The task is to find a crystal among 13 crystals of space group I4/mmm whose degree of spin polarisation near the Fermi level is 89.01 %. A deviation of 2.00 % is allowed. We calculate one candidate after another with PBE in VASP. These calculations start from structures relaxed with PBEsol. We already have the mean atomic mass of each candidate. The table shows these values.

| candidate | mean atomic mass (u) |
|---|---|
| SrCo2As2 | 71.1 |
| La2CoO4 | 57.2 |
| LaCo2As2 | 81.3 |
| Ba2Ni2S2OF2 | 56.7 |
| Ni2Cu2Ru | 69.1 |
| LaCo2P2 | 63.7 |
| RbFe2As2 | 69.4 |
| CsFe2As2 | 78.9 |
| CoNi2Cu2 | 60.7 |
| KFe2As2 | 60.1 |
| La2NiO4 | 57.2 |
| MgFe2O3 | 30.7 |
| Ni2Cu2Rh | 69.5 |

Earlier data on crystals of space group I4/mmm help here. In these, the degree of spin polarisation near the Fermi level is mostly lower where the mean atomic mass is higher. This tells us which candidate to try.

1. We start with KFe2As2. The result is 63.90 %.
2. Too low. We move to a lower mean atomic mass and choose Ba2Ni2S2OF2 (56.7 u). The result is 40.66 %.
3. Here the rule of thumb does not hold. The result for Ba2Ni2S2OF2 went the wrong way. The mean atomic mass is not the only thing that counts. We try further candidates. We are below the target. Next is MgFe2O3, with a lower mean atomic mass of 30.7 u. Its result is 89.52 %.

The result is close enough to the target. This crystal is the answer.